# TaC (rock salt): the strain along [001] under uniaxial stress required for a given Fermi velocity

Calculations with PBEsol in VASP 6.6.1 were used to find the strain along [001] under uniaxial stress at which TaC (rock salt) has a Fermi velocity of 9.523 ×10⁵ m/s, within 0.020 ×10⁵ m/s. No runs can be made at settings other than -1.5, 0, +1.5 and +3 %.

A value of 9.596 ×10⁵ m/s was obtained from the first run, at 0 %. Too high a value was obtained, and one run does not show which way to go. A second run at -1.5 % gave 9.653 ×10⁵ m/s.

A straight line through the last two runs reaches the target at about +1.9 %. The nearest available setting, +1.5 %, was run next and gave 9.480 ×10⁵ m/s. The search ended without a suitable setting. The results for 0 % and +1.5 %, which are neighbours among the available settings, enclose the target of 9.523 ×10⁵ m/s, yet both lie outside the tolerance. +1.5 % comes closest, at 9.480 ×10⁵ m/s, and linear interpolation between the two gives about +0.9 % for the target.